This section describes a search among 11 crystals of space group P4/mmm for an effective electron mass of 0.52 mₑ, with a tolerance of 0.01 mₑ. Calculations are performed with r2SCAN in VASP, one candidate at a time.

For each candidate, the band gap obtained in earlier calculations is shown below.

```
candidate   band gap (eV)
ZrSn2Pb3O9            2.6
Zr3HfO8               3.9
Ba3TiSn2O9            2.2
HfGeSO2               0.8
CsCdBr2Cl             1.6
CsLiZnF4              4.7
CsPbIF2               2.5
Li6BiSb               0.8
HfPbSO2               1.8
YBi2ClO4              1.8
HfSnSO2               0.9
```

Candidates are selected using a trend found in earlier results for crystals of space group P4/mmm: those with a larger band gap mostly have a larger effective electron mass.

The first candidate is Ba3TiSn2O9, for which an effective electron mass of 0.27 mₑ is obtained. A larger band gap is sought in the next candidate because the last result lies below the target. This leads to Zr3HfO8, with 3.9 eV, which gives 0.88 mₑ. Drawing a straight line through the last two points, the target should sit near a band gap of 2.9 eV. ZrSn2Pb3O9 is nearest among those left, with 2.6 eV, and comes out at 0.36 mₑ. The search was concluded without a match after three runs. Based on the results obtained and the rule used to guide the search, the sought crystal is expected to have a band gap between 2.6 eV and 3.9 eV, but none of the untried candidates falls within this range. The closest result was obtained for ZrSn2Pb3O9, with 0.36 mₑ.